Finding the share of As replaced by Sb that gives Ga2InAs2P (Imm2) a desired mean nearest-neighbour distance

To find out which share of As replaced by Sb gives Ga2InAs2P (Imm2) a mean nearest-neighbour distance of 2.4500 Å, within 0.0030 Å, we carry out a series of LDA calculations in CP2K. Calculations are available only at the following settings: 0, 25, 50, 75 and 100 %.

At 0 %, the first run gives 2.4025 Å. The opening run was placed at the edge of the range of settings. Its result fell short of the target, which leaves only the settings on one side to explore. Moving to 50 % gives 2.4335 Å. Drawing a straight line through the two most recent results, the target lies at roughly 77 %. At the nearest setting, 75 %, the result is 2.4495 Å. With that, the target is met within the tolerance, and the search ends.

The table below lists every run described above, in the order in which it was carried out.

| share replaced (%) | mean nearest-neighbour distance (Å) |
|---|---|
| 0 | 2.4025 |
| 50 | 2.4335 |
| 75 | 2.4495 |